Searching crystals that contain arsenic for one with a wanted band gap

I looked for a crystal with a band gap of 2.547 eV, within 0.200 eV, among 11 crystals that contain arsenic, working through them one at a time with HSE06@PBE in GPAW 26.7.0. The crystal structures themselves had been relaxed beforehand with r2SCAN.

I started from the known mean atomic mass of each candidate, listed in the table below.

\begin{tabular}{lrr}
\hline
candidate & structure & mean atomic mass (u) \\
\hline
Ga5As2P3 & C2 & 59 \\
Ga7InAs8 & Pm & 75 \\
NaAsF4 & R-3m & 29 \\
Al3As2P & Cm & 44 \\
Ca2AsI & P3m1 & 70 \\
AlGa2As2P & P3m1 & 58 \\
AlInAsP & Pmm2 & 62 \\
In5AsP4 & Cm & 77 \\
Sr6Li2SbAsO12 & R-3 & 42 \\
Na2SnAs2 & Ibam & 63 \\
LiAsCl6 & R-3 & 37 \\
\hline
\end{tabular}

In earlier results for crystals that contain arsenic, the ones with a higher mean atomic mass mostly have a smaller band gap, so I picked candidates with that in mind.

1. The search began with Al3As2P, at 2.080 eV.
2. Being too low, the result pointed to a crystal with a lower mean atomic mass. That was LiAsCl6, at 37 u, with a result of 2.464 eV.

This is therefore the crystal the search was meant to find, reached after two runs.